## Biaxial strain in the (0001) plane as a handle on the volume per atom of AlSb (wurtzite)

The task is to find the biaxial strain in the (0001) plane that brings the volume per atom of AlSb (wurtzite) to 29.95 Å³, within 0.07 Å³, using PBE+D3(BJ) in CP2K. Our options for the calculation are -1.5, -0.75, 0, +0.75 and +1.5 %. Any answer has to be one of these.

Our first run is at 0 %, and it returns 29.25 Å³. So far the result is too low. We know that stretching a crystal usually gives it more volume. That points us to +1.5 %, which comes out at 29.94 Å³. So +1.5 % is our answer, with 29.94 Å³, found in two runs.